The question addressed is which biaxial strain in the (001) plane brings the volume per atom of FeCo3Ni (Cm) to 11.16 Å³, within 0.01 Å³. Answers are obtained from EAM calculations carried out in LAMMPS. Within this study, a crystal can be evaluated at -2.25, -1.5, -0.75 and 0 % only.

The search begins at -0.75 %, where the result is 11.09 Å³.

The result up to this point is too low. Given that stretching a crystal usually gives it more volume, the setting 0 % is examined next. It gives 11.16 Å³. This agrees with the target of 11.16 Å³ within the tolerance, and the search ends after two runs.